# Finding a crystal with a given maximum zone-centre phonon frequency without LO shift among crystals that contain copper

Which of 16 crystals that contain copper has a maximum zone-centre phonon frequency without LO shift of 700 cm⁻¹, within 20 cm⁻¹? We calculated the maximum zone-centre phonon frequency without LO shift with PBE in VASP, one candidate at a time. We list below the volume per atom of each candidate. The values come from earlier calculations.

| candidate | structure | volume per atom (Å³) |
|---|---|---|
| CuSi3 | P-6m2 | 13.752 |
| NiCuTe2 | P-3m1 | 19.726 |
| CuAuSnSb | P3m1 | 21.832 |
| ScZn2CuSe4 | I-42m | 24.257 |
| AlGa2Cu3O6 | C2/m | 11.038 |
| CoCuSi2 | Pmn2_1 | 12.566 |
| AlInCu2Se4 | P-3m1 | 25.000 |
| AlGaCu2O4 | C2/m | 10.853 |
| NiCuIr2 | I4/mmm | 13.070 |
| AlCu | P4/mmm | 13.583 |
| ScGaCu2O4 | P2/m | 12.303 |
| MnCuSb | half-Heusler | 18.804 |
| CuBr | zinc blende | 23.460 |
| AlCu2Pt | P2/m | 13.562 |
| Cu3AuSO | R3m | 17.581 |
| TiCu2Ag | Heusler | 14.458 |

Earlier results for crystals that contain copper show that those with a larger volume per atom mostly have a lower maximum zone-centre phonon frequency without LO shift. We used this to guide the choice.

For NiCuIr2, the first candidate, the maximum zone-centre phonon frequency without LO shift is 247 cm⁻¹. The result falls short of the target. AlGaCu2O4, with its smaller volume per atom of 10.853 Å³, gives 703 cm⁻¹. It is therefore the crystal we were looking for. The search took two runs.